What biaxial strain in the (0001) plane gives BePdF6 (R-3) the effective hole mass we are after

We set out to find which biaxial strain in the (0001) plane gives BePdF6 (R-3) an effective hole mass of 3.17 mₑ, within 0.01 mₑ, by calculating with PBE in Quantum ESPRESSO. The calculations can only be run at a fixed set of settings, however: -3.6, -2.4, -1.2 and 0 %.

We begin at -3.6 %, which yields 3.40 mₑ. The search began at an extreme setting, and the result came out too high. That leaves settings on one side only. Trying -1.2 % next gives 3.24 mₑ. The linear estimate from the two latest runs is about -0.1 %. Running at 0 %, the nearest possible setting, gives 3.17 mₑ. This falls within the tolerance of the target, and the search ends after three runs.